### Finding the share of Te replaced by Se that gives Bi2Sb4Te9 (single layer) a chosen lattice parameter a

Problem: find the share of Te replaced by Se for which the calculated lattice parameter a of Bi2Sb4Te9 (single layer) lies within 0.020 Å of 4.239 Å. Method: PET-OMAD-S, in UPET. Only the following settings are available for runs: 0, 33.3, 44.4, 88.9 and 100 %.

At 44.4 %, the starting point, the result is 4.188 Å.

We are below the target and do not yet know in which direction the value rises, so a second run is made at 100 %. It yields 4.041 Å.

If the value changes linearly, the target lies at about 25 %. So we take 33.3 %, the nearest setting, and find 4.206 Å.

We moved in the right direction, but not far enough. The next run, at 0 %, gives 4.291 Å.

No setting meets the target of 4.239 Å. Its value lies between the results for the neighbouring settings 0 % and 33.3 %, but both miss the tolerance. The nearer one is 33.3 %, which gives 4.206 Å. Interpolating linearly between them, the target would be reached at about 20 %.